The goal is a band gap of 4.178 eV, within 0.080 eV. The candidates are 12 crystals that contain nitrogen. We calculate them one after the other with HSE06, using the unnamed plane-wave code. Before these calculations, the structures were relaxed with a different method, PBEsol. For every candidate, the mean atomic mass is known in advance. Here it is.

```
candidate    structure  mean atomic mass (u)
YSc2N3          I4/mmm                    37
Y2AlGaN4           R3m                    41
HfTiN2           P-6m2                    64
VAlAsN            P3m1                    42
B2SbN3            C2/m                    31
Cr2WMo5N8           Cm                    55
Y2Sc4AlGaN8       Cmmm                    35
InB2N3            C2/m                    30
ZrHf2VN4          Cmmm                    69
Al4GaN5            R3m                    25
ZrTaCN            P3m1                    75
YSc2Ga2N5         R-3m                    39
```

We use a trend from earlier results. In crystals that contain nitrogen, a higher mean atomic mass usually comes with a smaller band gap.

The first candidate is HfTiN2. The calculation gives 0.000 eV. The value is below the target. So the next crystal should have a lower mean atomic mass. Al4GaN5 has 25 u, and it gives 4.128 eV. The search ends here, after two runs. This is the crystal we looked for.